## Pressure as a control on the minimum direct gap of ZnAg2SnS4 (I-42m)

This search looks for the pressure that brings the minimum direct gap of ZnAg2SnS4 (I-42m) to 1.435 eV within 0.007 eV. All runs use GLLB-SC in GPAW. Relaxation of the crystal structures had been done beforehand with HSE06. Runs are possible at 0, 1.5, 3, 4.5 and 6 GPa only, so the answer has to be one of these settings.

Starting at 0 GPa, the calculation gives 1.305 eV.

A value below the target came from the very first run, which used an extreme setting. Only the settings on the opposite side are left, and 3 GPa is tried next, giving 1.375 eV.

From a linear estimate through the last two runs, the target lies near 5.6 GPa, so the next run is at 6 GPa, the closest setting available. It gives 1.437 eV.

That result lies close enough to 1.435 eV, so no further run is needed.